### Picking a candidate from crystals of space group Cm that contain selenium by volume per atom

Among 14 crystals of space group Cm that contain selenium, we want one whose volume per atom is 26.1 Å³, within 0.3 Å³. The volume per atom is calculated for each candidate in turn, with SevenNet-0 in SevenNet 0.13.0.

The table gives the mean atomic mass of each candidate, which is known in advance.

```
candidate,mean atomic mass (u)
MgCd4HgSe3S3,83.97
CuAg2SeC3S2N3,41.70
CaMg2CdSe4,64.62
Cd2Pb3TeSe4,128.99
CdSnTeSe,109.42
Cd2PbTe2Se,127.70
Cd4TeSeS2,90.04
Mg5PbSe3S3,55.15
NaYSeS,55.73
Mg5Te3Se2,66.23
MgCd4HgSe4S2,87.88
MgCd4HgSeS5,76.15
Cd3Se2S,87.87
MgZn2CdSe4,72.92
```

Earlier work on crystals of space group Cm that contain selenium gives a useful rule of thumb: higher mean atomic mass, mostly larger volume per atom. That is what steers the next pick.

For the first candidate, MgCd4HgSe3S3, the volume per atom is 27.7 Å³. The result is above target, so a lower mean atomic mass is called for. MgZn2CdSe4 has 72.92 u and comes out at 26.0 Å³. This is the crystal we were looking for, so the search stops after two runs.